We seek the strain along [010] under uniaxial stress at which Ge3Sn5 (Cm) has a density of 5.511 g/cm³, to within 0.004 g/cm³. The answer comes from r2SCAN calculations run in VASP. The accessible settings are limited to 0, +1, +2 and +3 %.

The search begins at +2 %, which yields 5.484 g/cm³. So far the value is too low. The relevant fact is that stretching a crystal usually lowers its density. Accordingly, 0 % is tried next. Its result is 5.543 g/cm³. Fitting a straight line through the last two runs suggests about +1.1 %. At +1 %, the nearest available setting, the value is 5.513 g/cm³. With this value the target is reached within the tolerance. The search is complete.